Find one of 11 crystals that contain tin whose effective hole mass is 0.303 mₑ, within 0.050 mₑ. You compute the candidates one after another using GLLB-SC in GPAW 26.7.0. You start from structures that were already relaxed with rev-vdW-DF2. We start from known values. The next table gives the minimum direct gap of each candidate from earlier work.

```
candidate    structure  minimum direct gap (eV)
SnCl2             Pnma                     5.19
CdSnF4            R-3m                     4.84
Ge7SnSe6S2          Pm                     1.47
ZnSnTe2            R3m                     0.90
GeSnBi4Te8        C2/m                     0.81
GeSnSb4Te8        C2/m                     0.35
GeSn3O4           C2/m                     3.22
ZnSnS2           P-6m2                     1.43
SnBi2Sb2Te7       P3m1                     0.44
CdSnBr4           C2/m                     4.00
SiSnTe2F2       Pmn2_1                     1.19
```

The choice follows a trend from earlier results for crystals that contain tin. Where the minimum direct gap is larger, the effective hole mass is mostly larger as well.

The first candidate is SnBi2Sb2Te7, and its effective hole mass comes out as 0.069 mₑ. That is too low, so the next candidate has a larger minimum direct gap: ZnSnTe2, with 0.90 eV. It gives 0.314 mₑ. That matches the target of 0.303 mₑ, and the search ends after two runs.